This search looks for the biaxial strain in the (100) plane that brings the mean nearest-neighbour distance of SiO2 (rutile) to 1.778 Å, with a tolerance of 0.002 Å, using LDA calculations run in GPAW. We were able to run the calculations at -1.6, -0.8, 0, +0.8 and +1.6 %, and at no other settings.

The initial setting is -1.6 %, and it gives 1.748 Å. With the value too low, the choice of the next setting follows from the fact that stretching a crystal usually moves its atoms apart. Accordingly, 0 % is tried next, and it yields 1.763 Å. Drawing a straight line through the two most recent points gives roughly +1.60 % for the target. The closest setting we can use is +1.6 %, and it yields 1.779 Å. Since this matches the target of 1.778 Å within the tolerance, no further runs are needed.

The table below lists all runs described above, in the order in which they were made.

```
strain (%)  mean nearest-neighbour distance (Å)
-1.6                                      1.748
0                                         1.763
1.6                                       1.779
```